You want to know which of 11 films that contain thallium comes to a work function of 3.7 eV, give or take 0.1 eV. I work through them one at a time with PBEsol in VASP. From earlier calculations, the candidates have the following values of mean nearest-neighbour distance.

| candidate | crystal structure | film | mean nearest-neighbour distance (Å) |
|---|---|---|---|
| TlNi2SO(101) | – | 7 Å, O at the surface | 2.125 |
| Cr4AlTl(110) | – | 8 Å, Tl at the surface | 2.332 |
| Y3Mg3InTl2(10-10) | – | 13 Å, In at the surface | 2.980 |
| BaMg2Tl(110) | Heusler | 8.1 Å | 3.247 |
| TlFeNiS2(100) | I-4m2 | 3.7 Å | 2.314 |
| MgTl2(0001) | – | 7 Å, Tl at the surface | 2.960 |
| TlCu2S2(101) | I4/mmm | 7.1 Å | 2.406 |
| Li2MgTl(110) | Heusler | 7.1 Å | 2.826 |
| LaTl3(111) | Cu3Au type | 5.5 Å | 3.117 |
| NaTl(001) | Fd-3m | 11.2 Å | 3.247 |
| TlNi2Se2(101) | I4/mmm | 7.3 Å | 2.358 |

Earlier results for films that contain thallium show that those with a larger mean nearest-neighbour distance mostly have a smaller work function, and I use that to guide the choice.

I start with NaTl(001), which gives 3.0 eV.

The result falls short, so a crystal with a smaller mean nearest-neighbour distance comes next. For Li2MgTl(110) (2.826 Å) I get 3.7 eV.

This meets the target 3.7 eV within the tolerance, and the search ends with this crystal.